A target Fermi velocity and where to find it among crystals of space group R3m

Which of these 12 crystals of space group R3m has a Fermi velocity of 4.471 ×10⁵ m/s, within 0.100 ×10⁵ m/s? The Fermi velocity is calculated for one candidate at a time with PBEsol in GPAW.

For guidance, here is the known mean atomic mass of each candidate.

| candidate | mean atomic mass (u) |
|---|---|
| MgPbAsP | 84 |
| Au2PCl | 115 |
| CdPbSbP | 118 |
| NbVCS | 47 |
| AuBiAsCl | 129 |
| Au2BiCl | 160 |
| Au2SbCl | 138 |
| TaMoSiC | 79 |
| Au2AsCl | 126 |
| CdRuP2 | 69 |
| CoPdSeO | 65 |
| TiBeTeC | 49 |

For crystals of space group R3m, the mean atomic mass and the Fermi velocity have mostly risen together in earlier results. So we pick candidates with that in mind.

For CoPdSeO, the first candidate, the calculation gives 1.978 ×10⁵ m/s.

Since the result is too low, we turn to AuBiAsCl, which has a higher mean atomic mass (129 u). It gives 4.504 ×10⁵ m/s.

The search ends with AuBiAsCl, at 4.504 ×10⁵ m/s, after two runs.